Selection among films with (001) faces that contain silver of a crystal with a prescribed surface energy

Among 12 films with (001) faces that contain silver, a crystal is sought whose surface energy is 2.43 J/m², to within 0.09 J/m². For this purpose the surface energy is calculated candidate by candidate with PBEsol using the unnamed plane-wave code. Values of the mean nearest-neighbour distance are available from earlier calculations for all candidates and are summarised in the following table.

| candidate | crystal structure | film | mean nearest-neighbour distance (Å) |
|---|---|---|---|
| CuAgSn(001) | I4/mmm | 6.6 Å | 2.766 |
| Cu2AgSn(001) | Cmcm | 8.8 Å | 2.677 |
| AgIO4(001) | I4_1/a | 11.7 Å | 1.904 |
| KAgSiO3(001) | C2/c | 5.0 Å | 1.852 |
| In5Ag2(001) | C2/m | 7.1 Å | 2.922 |
| LiAgF4(001) | P2_1/c | 12.1 Å | 1.890 |
| Ag(001) | fcc | 8.1 Å | 2.841 |
| Zr2Ag(001) | I4/mmm | 11.9 Å | 2.961 |
| Ag2CO3(001) | P2_1/m | 4.9 Å | 1.547 |
| AlAg8(001) | I4/mmm | 6.1 Å | 2.796 |
| Ag2SeO4(001) | Fddd | 9.4 Å | 1.854 |
| ZrAg(001) | P4/nmm | 19.6 Å | 2.868 |

For films with (001) faces that contain silver, a larger mean nearest-neighbour distance has mostly been found to go with a higher surface energy in earlier results, and the choice of the next candidate is guided accordingly.

1. The first candidate is Ag(001), for which a surface energy of 1.11 J/m² is obtained.
2. To raise the result, a crystal with a larger mean nearest-neighbour distance is required, and Zr2Ag(001), with 2.961 Å, is selected. It gives 2.46 J/m².

The search is concluded with Zr2Ag(001), whose value of 2.46 J/m² satisfies the target of 2.43 J/m².